Our aim is to find the biaxial strain in the (11-20) plane at which GaInO3 (R3c) has a minimum direct gap of 1.62 eV, within 0.01 eV. To this end we carry out a series of PBEsol calculations in Quantum ESPRESSO 7.5. The calculations, however, can be carried out only at -1.6, -0.8, 0, +0.8 and +1.6 %, so any answer has to come from among these settings.

Starting at 0 %, we obtain 1.79 eV. The value is above the target, but from one run alone we cannot tell in which direction to go. A second run at +1.6 % gives 1.62 eV. Since this is within the tolerance of the target, the search ends at this point.